Calculations with PBEsol in VASP determine the biaxial strain in the (001) plane that brings the mean nearest-neighbour distance of GaAs (zinc blende) to 2.425 Å within 0.002 Å. Calculations can be run at -4.5, -3, -1.5 and 0 % and at no other settings.

Starting at −4.5 %, the result is 2.412 Å. As stretching a crystal usually moves its atoms apart, a value that is too low points to −3 %. That run gives 2.425 Å. That matches 2.425 Å within tolerance, and the search stops here, after two runs.